Adjustment of the density of NiSi2 (fluorite) by variation of share of Ni replaced by Ru

Calculations with optB88-vdW in SIESTA 5.4.2 were used to establish at which share of Ni replaced by Ru the density of NiSi2 (fluorite) comes to 5.190 g/cm³, with a tolerance of 0.040 g/cm³. Of all conceivable settings, runs are possible only at 0, 25, 50, 75 and 100 %.

At 100 %, the first calculation yielded 5.492 g/cm³. A value that was too high was obtained with the first run, which used an extreme setting. Settings on one side only are left to be tried. 50 % was run next and yielded 5.116 g/cm³. The target lies between the results at 50 % and 100 %, so 75 %, between the two, was tried next. It gave 5.323 g/cm³. Between 50 % and 75 %, two adjacent settings, the target of 5.190 g/cm³ is crossed, but neither result is close enough to it. The nearest value is 5.116 g/cm³, for 50 %. By linear interpolation, the target would be reached at about 59 %.